Among 8 films that contain silicon, the search is for one with an ionisation energy of 4.462 eV within 0.100 eV, using PBE calculations in GPAW, one candidate at a time. Listed below is the band gap of every candidate, as obtained in earlier calculations.

```
candidate,crystal structure,film,band gap (eV)
TiSiO4(100),Pmn2_1,8.5 Å,2.194
ZnSiBi2(11-20),R3m,4.5 Å,0.456
SrCaAl4Si4(11-20),–,"8 Å, Sr at the surface",0.341
SiGeN2O(100),P2_1,14.5 Å,2.813
Mg6SiGeSn(100),Imm2,9.2 Å,0.405
SiGe(010),Pmm2,"13.9 Å, H-capped",0.953
TiSiC2(11-20),R3m,9.6 Å,0.766
Si2Ge(001),C2/m,"19.2 Å, H-capped",0.755
```

Earlier results for films that contain silicon show that those with a larger band gap mostly have a higher ionisation energy, and this guides the choice.

1. First in line is SiGeN2O(100), whose ionisation energy is 6.782 eV.
2. With the result too high, SiGe(010) is chosen for its smaller band gap of 0.953 eV. It yields 4.501 eV.

Its value matches the target of 4.462 eV within the tolerance, so the search ends here.